The search covers 10 crystals that contain selenium for a shear modulus of 18.0 GPa, within 0.5 GPa. Each candidate is run separately with Stillinger-Weber in LAMMPS. Earlier calculations give the volume per atom of each candidate:

```
candidate           volume per atom (Å³)
Zn4Cd4Te7Se (P3m1)                 30.24
ZnHg2Se3 (I-4m2)                   26.22
Cd4HgSe4S (R3m)                    27.18
CdHg3Te2Se2 (Pm)                   30.75
ZnHg2SeS2 (Cm)                     24.23
Zn3HgTe2Se2 (Pm)                   26.65
Zn7Se2S5 (R3m)                     20.67
Zn7CdTe4Se2S2 (Pm)                 25.42
Zn4CdTe2Se3 (R3m)                  25.83
Zn3Cd3TeSe3S2 (Cm)                 25.04
```

Earlier results for crystals that contain selenium show that a larger volume per atom mostly goes with a lower shear modulus, which guides the choice.

The first candidate, Zn7CdTe4Se2S2, gives 32.1 GPa.

The result is too high. Next comes CdHg3Te2Se2, whose volume per atom is larger (30.75 Å³). It gives 18.1 GPa.

The result meets the target of 18.0 GPa, which ends the search with this crystal.